The aim here is to find the biaxial strain in the (0001) plane at which the volume per atom of Li3N (P6/mmm) reaches 11.31 Å³, within 0.03 Å³. This is done with calculations using r2SCAN in the unnamed code. It should be kept in mind that runs are possible only at -1, 0, +1 and +2 %.

A first run is made at 0 %, and it gives 10.88 Å³. At this stage the value is too low. Since stretching a crystal usually gives it more volume, the search moved to +2 %, and the calculation there gave 11.30 Å³. With 11.30 Å³ at +2 %, the target is met, and the search ends after two runs.